For Sr2IrO4 (I4/mmm), what pressure gives a lattice parameter a of 3.917 Å within 0.002 Å? Calculations with PBE, done in VASP 6.6.1, will tell us. Runs were not possible at arbitrary settings. We could use 0, 1.5, 3 and 4.5 GPa and no others.

To start, we try 0 GPa, which gives 3.955 Å.

The result so far is too high. Since pressure usually shortens the lattice parameters, the next setting should lie on the side that corrects this, so we ran 3 GPa, which gave 3.930 Å.

Assuming the result changes linearly through the last two runs, the target lies at about 4.6 GPa. Using the nearest possible setting, 4.5 GPa, we obtain 3.918 Å.

At 4.5 GPa we get 3.918 Å, close enough to 3.917 Å, so the search ends after three runs.